### Locating the share of Ba replaced by Sr at which Ba (bcc) attains a required mean nearest-neighbour distance

Using Quantum ESPRESSO with PBEsol, we determined which share of Ba replaced by Sr brings the mean nearest-neighbour distance of Ba (bcc) to 4.04 Å, allowing a deviation of 0.01 Å. Runs are available at 0, 25, 50, 75 and 100 % and at no other settings.

The initial setting of 0 % results in 4.23 Å.

Since the first run was made at an extreme setting and the value obtained was too high, the remaining settings all lie on one side. Of these, 25 % is the next, and it gives 4.18 Å.

A linear estimate based on the last two points places the target near 95 %. We therefore ran at 100 %, the closest setting available, and obtained 4.04 Å.

As this falls within the tolerance, the search stops, having taken three runs in total.